## ZnGa4CdO8 (F-43m): finding the share of Ga replaced by Al that gives the wanted density

At which share of Ga replaced by Al does the density of ZnGa4CdO8 (F-43m) reach 6.1 g/cm³, within 0.1 g/cm³? I answered this with MACE-MPA-0 calculations in MACE 0.3.16. The only settings available for runs are 0, 25, 50, 75 and 100 %.

First run: 25 %, result 5.8 g/cm³.

The result is too low. I made a second run at 0 % to find the direction, and it gives 6.1 g/cm³. This meets the target of 6.1 g/cm³ within the tolerance, and I stopped after two runs.